Tuning the in-plane stress of LuGa2InO6 (R3) through the biaxial strain in the (0001) plane

The question was at which biaxial strain in the (0001) plane the in-plane stress of LuGa2InO6 (R3) reached −3.0 GPa, within 0.6 GPa. We answered it with PBEsol calculations in VASP 6.6.1. Runs were possible only at -1.6, -0.8, +0.8 and +1.6 %.

A first run at +0.8 % came out at 2.9 GPa.

The current value was too high. The next step followed from the fact that more stretching needs more tensile stress. We chose −0.8 %. It gave −3.0 GPa. This was within the tolerance. The search stopped.